## Finding the share of Ge replaced by C that gives SiGe (zinc blende) the wanted longitudinal speed of sound

The goal is a longitudinal speed of sound of 10.766 km/s for SiGe (zinc blende), within 0.600 km/s. We vary the share of Ge replaced by C and calculate each setting with PBEsol in SIESTA 5.4.2. The workflow accepts only 0, 25, 75 and 100 % as settings, so the answer has to come from this list.

We start at 25 % and get 6.847 km/s. Since the value is too low and one point gives no direction, we add a run at 75 %, which yields 9.236 km/s.

The last step goes the right way but not far enough, so we continue to 100 %. It gives 12.132 km/s. The search ends without a match. The neighbouring settings 75 % and 100 % bracket 10.766 km/s, yet both results miss the tolerance. 100 % comes closest at 12.132 km/s, and linear interpolation between the two puts the target at about 88 %.

All runs from this page appear in the following table in the order in which they were made.

```
share replaced (%)	longitudinal speed of sound (km/s)
25	6.847
75	9.236
100	12.132
```